We seek a crystal among 12 crystals of two elements with a volume per atom of 17.883 Å³, within 0.300 Å³. The volume per atom is computed for one candidate at a time. The calculations use PET-OMat-S in UPET 0.3.1.

The following table shows the mean atomic mass for each candidate. These values are known in advance.

| candidate | structure | mean atomic mass (u) |
|---|---|---|
| ZrSi | Pnma | 59.65 |
| PtIr3 | Cu3Au type | 192.94 |
| Fe2Pd | CdI2 type | 72.70 |
| NiGe | Pmmn | 65.66 |
| Zn2Pt | antifluorite | 108.61 |
| AlN | WC type | 20.49 |
| CoCu3 | C2/m | 62.39 |
| ZnBi | Pbca | 137.18 |
| CeO2 | rutile | 57.37 |
| WMo2 | P4/mmm | 125.25 |
| ScPd5 | F-43m | 96.18 |
| Hf2Ga | I4/mcm | 142.23 |

We limit the rule to crystals of two elements. For these, earlier results show that a higher mean atomic mass mostly means a larger volume per atom. The next candidate is chosen accordingly.

We start with ScPd5. The result is 16.745 Å³.

The value falls short of the target. We pick a higher mean atomic mass. Zn2Pt has 108.61 u and yields 17.820 Å³.

This crystal fits. The search is complete after two runs.